**The biaxial strain in the (110) plane at which La2NiO4 (I4/mmm) reaches a chosen in-plane stress**

At which biaxial strain in the (110) plane does the in-plane stress of La2NiO4 (I4/mmm) reach 4.8 GPa, within 0.5 GPa? Calculations with PET-OMat-S in UPET answer this. Keep in mind that the crystal can be computed at -2.4, -1.2, +1.2 and +2.4 % only.

We start at −2.4 %. The result is −5.8 GPa.

It is known that more stretching needs more tensile stress. Since the value so far is too low, this points the search toward −1.2 %, and that setting gives −2.8 GPa.

From a straight line through the two latest points, the target should be near +1.8 %. At +2.4 %, the nearest possible setting, we get 5.1 GPa.

The search is therefore complete after three runs, with the result within the tolerance.